## The biaxial strain in the (0001) plane at which InTe (P6_3/mmc) reaches a target maximum zone-centre phonon frequency without LO shift

This section records a search for the biaxial strain in the (0001) plane that brings the maximum zone-centre phonon frequency without LO shift of InTe (P6_3/mmc) to 210 cm⁻¹, with a tolerance of 1 cm⁻¹. All runs use PBE+D3(BJ) in Quantum ESPRESSO 7.5. Calculations are available only at the following settings: -3.6, -2.4, -1.2 and 0 %.

The first run, at 0 %, gives 203 cm⁻¹. With the first value too low at an end of the available range, all remaining settings lie on one side of it. Next comes -2.4 %, at which the result is 210 cm⁻¹. As this falls within the tolerance, the search is complete.